This search goes through 16 crystals that contain indium, one at a time, until one shows a band gap of 1.5 eV within 0.1 eV. Method: revPBE in SIESTA 5.4.2. Before these runs, all structures were relaxed using PBEsol. The table gives the mean atomic mass of each candidate, known in advance.

| candidate | mean atomic mass (u) |
|---|---|
| GaInPt (half-Heusler) | 126.5 |
| ScGa4InN6 (Cm) | 43.6 |
| Be3In (P-6m2) | 35.5 |
| Mg5In (P-62m) | 39.4 |
| InSn4Sb3Se10 (Pm) | 96.9 |
| GaInCuO4 (R3m) | 44.6 |
| Ti3In (P6_3/mmc) | 64.6 |
| Y2Sc2InN5 (Cm) | 45.3 |
| GaInN2 (Pmc2_1) | 53.1 |
| AlInP2 (R3m) | 50.9 |
| Ga4In2AsP5 (Cm) | 61.5 |
| ScAl4InN6 (Cm) | 29.3 |
| ScAl4Ga2InO12 (P1) | 30.0 |
| Lu6ZnInC2 (P4/mmm) | 125.4 |
| InHO2 (Pmn2_1) | 37.0 |
| Al3InN4 (P3m1) | 31.5 |

Guide for the choice: in earlier results for crystals that contain indium, mean atomic mass and band gap mostly move in opposite directions, a higher mean atomic mass with a smaller band gap.

The first candidate is ScAl4Ga2InO12. Its band gap comes out as 3.3 eV. Since the value is too high, Ti3In is tried next for its higher mean atomic mass of 64.6 u. It gives 0.0 eV. Linear estimate from the last two results: a mean atomic mass of about 48.9 u. Next is AlInP2 (50.9 u), the closest left, with 1.5 eV. This is the crystal sought, and the search ends.